We look for the biaxial strain in the (0001) plane that brings the Fermi velocity of HfMoN2 (P-6m2) to 5.274 ×10⁵ m/s (tolerance 0.030 ×10⁵ m/s), using PBEsol in CP2K 2026.2. Runs are possible only at -4.5, -3, -1.5 and 0 %.

The first run, at 0 %, gives 4.721 ×10⁵ m/s. The first run sits at an end of the available range, and its value is too low. This leaves settings on one side only. The next run uses -1.5 % and gives 4.778 ×10⁵ m/s. The result moves closer but still misses the target. A run further on, at -4.5 %, gives 5.289 ×10⁵ m/s. The value falls within the tolerance. No further run is needed. By interpolation between the runs, exactly 5.274 ×10⁵ m/s would lie near -4.41 %.